# Searching films that contain sodium for a target electron affinity

Question: which of 10 films that contain sodium reaches an electron affinity of 4.0 eV, within 0.1 eV? Candidates are taken one by one and calculated with SCAN in VASP 6.6.1. Before these calculations, the structures had been relaxed with PBEsol. From previous calculations, the band gaps of the candidates are:

```
candidate,crystal structure,film,band gap (eV)
Na2HCl(11-20),–,"7 Å, Cl at the surface",3.9
Na2ZnGeO4(110),C222_1,10.9 Å,3.2
NaSbTeSe(11-20),R3m,6.3 Å,0.7
Na2Zn2S3(010),P2_1/c,3.5 Å,3.1
NaCl(001),rock salt,8.4 Å,5.9
Na4H2ICl(11-20),–,"7 Å, I at the surface",3.9
Na2SO4(001),Fddd,15.4 Å,5.6
RbNaLi2O2(100),Pmn2_1,6.9 Å,1.8
NaBS2(110),P2_1/c,8.5 Å,2.4
NaLiSb2Se4(010),Cm,11.5 Å,0.5
```

For films that contain sodium, earlier results suggest that band gap and electron affinity move in opposite directions: a larger band gap usually means a smaller electron affinity. This is how the candidates are chosen.

The first candidate is NaCl(001), with an electron affinity of 1.2 eV. The result is too low. We move to a crystal with a smaller band gap, RbNaLi2O2(100) (1.8 eV), which gives 1.2 eV. Below the target. Next is NaLiSb2Se4(010), with a band gap of 0.5 eV, which is smaller. The calculation gives 4.4 eV. A linear estimate through the last two points gives a band gap of about 0.7 eV. The remaining crystal closest to that is NaSbTeSe(11-20), at 0.7 eV. It comes out at 4.0 eV. That matches the target 4.0 eV within the tolerance, and the search ends after four runs.